The target was a formation energy of -0.517 eV/atom, with a tolerance of 0.100 eV/atom, and the candidates were 14 crystals that contain lanthanum. Each run used PBEsol in VASP 6.6.1 and covered a single candidate. Each candidate's volume per atom had been calculated earlier. The values were as follows.

| candidate | volume per atom (Å³) |
|---|---|
| Na2LaNdO4 (I-4m2) | 15.45 |
| La2ScAlO6 (Cm) | 15.04 |
| LaGdB12 (Fm-3m) | 9.92 |
| LaTiNO2 (I2_12_12_1) | 12.07 |
| LaPd2Ge2 (I4/mmm) | 18.95 |
| LaO (rock salt) | 16.50 |
| LaAl4 (I4/mmm) | 20.77 |
| La2HgSi2Pb (Imm2) | 25.24 |
| LaScO3 (R-3c) | 13.07 |
| LaPd3 (Cu3Au type) | 17.87 |
| LaYSc2O6 (Pmn2_1) | 12.62 |
| Li2LaBiS4 (C2/m) | 21.49 |
| Ba2LaAg5O6 (C2/m) | 16.66 |
| La3Zn2Tl (P-3m1) | 26.85 |

The choice was guided by earlier results for crystals that contain lanthanum: among them, a larger volume per atom mostly came with a higher formation energy.

A first run was made for Li2LaBiS4, giving -1.321 eV/atom. The value lay below the target, so the search moved to a larger volume per atom. For La2HgSi2Pb, with 25.24 Å³, the calculation gave -0.475 eV/atom. This crystal met the target within the tolerance, and the search ended after two runs.